Target volume per atom for Rb4VGaF12 (P-3m1): search over strain along [0001] under uniaxial stress

The aim is to find the strain along [0001] under uniaxial stress at which the volume per atom of Rb4VGaF12 (P-3m1) reaches 17.143 Å³, within 0.040 Å³. This is determined by calculations with PBEsol in the unnamed code. Calculations are available only at the following settings: -3, -1.5, 0, +1.5 and +3 %.

Starting at +1.5 %, the calculation returns 17.337 Å³.
It is known that stretching a crystal usually gives it more volume. As the value was too high, the search moved to 0 %, and the result was 17.136 Å³.
This meets the target within the tolerance. In total, two runs were needed.
An interpolation between runs places exactly 17.143 Å³ at about +0.05 %.